Runs with CHGNet 0.3.0 in the chgnet package are used to pin down the strain along [0001] under uniaxial stress at which the volume per atom of ZnO (wurtzite) equals 12.45 Å³, to within 0.01 Å³. The set-up allows -1.2, 0, +1.2 and +2.4 % only, so any answer has to come from one of these.

We begin at 0 %, which gives 12.40 Å³. Current result too low. Physically, stretching a crystal usually gives it more volume. That points towards +1.2 %, which returns 12.45 Å³. That is within the tolerance of the target, so the search stops here after two runs.